The question is which pressure brings the mean nearest-neighbour distance of CoGe (P2_13) to 2.325 Å, within 0.002 Å. Runs with r2SCAN in GPAW are used to find it. The available runs cover the settings 0, 5, 10, 15 and 20 GPa. No other setting can be run.

The first run, at 0 GPa, gives 2.358 Å. The value obtained so far was too high. It is known that pressure usually brings the atoms closer together. The next run therefore used 5 GPa, on the side this points to. It gave 2.351 Å. Drawing a straight line through the last two points places the target near 23.6 GPa. At 20 GPa, the nearest setting, the result is 2.324 Å. This value is within the tolerance. The search ends after three runs.